Calculations with LDA, run in the unnamed code, were used to find the biaxial strain in the (0001) plane that brings the volume per atom of Sc2AlInO6 (R3) to 10.76 Å³, allowing a deviation of 0.01 Å³. For this question the available runs cover 0, +0.5, +1 and +1.5 % only.

The first run, at 0 %, gives 10.65 Å³. Given that stretching a crystal usually gives it more volume, a result that is too low calls for a move toward +0.5 %. The run there gives 10.70 Å³.

Taking a straight line through the previous two runs, the target falls at about +1.10 %, and the closest setting that can be used, +1 %, produces 10.76 Å³. This meets the target of 10.76 Å³ within the tolerance, and the search is complete.